Question: which pressure brings the minimum optical phonon frequency of TaCu3As2I2 (Cmm2) to 45.30 cm⁻¹, within 0.50 cm⁻¹? Method: PBEsol in GPAW. Runs are available only at 0, 1.5, 3 and 6 GPa.

At 0 GPa, the first result is 55.28 cm⁻¹. The search began at the end of the range. That first value was too high. So the remaining settings all lie on one side. Next comes 1.5 GPa, which gives 53.06 cm⁻¹. The next setting comes from a straight line through the last two runs, which gives about 6.7 GPa. The nearest available choice is 6 GPa. The run there gives 45.38 cm⁻¹. This is within the tolerance of the target. The search ends.